Finding the shear strain between [100] and [010] at which P4S5 (P2_1/m) reaches a target minimum direct gap

At which shear strain between [100] and [010] does the minimum direct gap of P4S5 (P2_1/m) come to 2.404 eV, within 0.005 eV? Calculations with r2SCAN+D3(BJ), run in GPAW, are used to settle this. The available settings are 0, +1.8, +3.6 and +5.4 %, and runs at any other setting are not possible.

The search begins at +1.8 %, where the calculation gives 2.471 eV. As the result is too high and the direction of change is not yet known, the workflow tries +5.4 % next and obtains 2.402 eV. This result lies within the tolerance around the target of 2.404 eV, so the search stops here after two runs. If the results are interpolated, exactly 2.404 eV corresponds to a setting of about +5.30 %.